# Which of the crystals of space group Imma reaches the wanted volume per atom

Among 11 crystals of space group Imma, which has a volume per atom of 16.6 Å³, within 1.0 Å³? To find out, we calculated the volume per atom of one candidate at a time with PBE in the unnamed plane-wave code.

For all candidates, the mean atomic mass is already known. The values are given in the following table.

| candidate | mean atomic mass (u) |
|---|---|
| K | 39.1 |
| KAg | 73.5 |
| SiO | 22.0 |
| P | 31.0 |
| Si2Ge | 42.9 |
| H | 1.0 |
| SiSe3 | 66.2 |
| NbSnSe4 | 87.9 |
| SiGe2 | 57.8 |
| SiO2 | 20.0 |
| C | 12.0 |

Among crystals of space group Imma, a higher mean atomic mass mostly goes with a larger volume per atom, according to earlier results. This guides which candidate to try next. We started with Si2Ge, which gives 21.4 Å³. This is above the target, so we turned to K, whose mean atomic mass of 39.1 u is lower. Its result is 78.5 Å³. With K, the result went the wrong way, which means the mean atomic mass is not all that counts. We nevertheless continue the search. Since the result is too high, we moved to a lower mean atomic mass and calculated H (1.0 u), obtaining 3.4 Å³. Fitting a straight line to the last two results gives a mean atomic mass of about 7.7 u for the target. The next candidate is C (12.0 u), the nearest one remaining, which gives 6.6 Å³. This is below the target, so we turned to SiO, whose mean atomic mass of 22.0 u is higher. Its result is 17.3 Å³. This crystal is the one we were looking for, and the search ends here.